## Which of the crystals of the NiAs type has the required lattice parameter a?

Here we search 10 crystals of the NiAs type for a lattice parameter a of 4.129 Å, allowing 0.030 Å either way. Every calculation is an r2SCAN run in the unnamed plane-wave code, made for one candidate before moving on.

The mean atomic mass of each candidate is already known and is given in the table below.

```
candidate	mean atomic mass (u)
GePb	139.9
LaAs	106.9
HfTe	153.0
PdPb	156.8
PtBi	202.0
CdAu	154.7
PdGe	89.5
AlSb	74.4
PtSb	158.4
PdSn	112.6
```

Earlier results for crystals of the NiAs type show that those with a higher mean atomic mass mostly have a larger lattice parameter a. We use this to guide the choice.

1. For the first candidate, LaAs, we obtain a lattice parameter a of 4.321 Å.
2. That is too high, so we turn to a crystal with a lower mean atomic mass: AlSb, whose mean atomic mass is 74.4 u. It gives 4.135 Å.

So this is the crystal we were seeking, and no further candidates need be examined.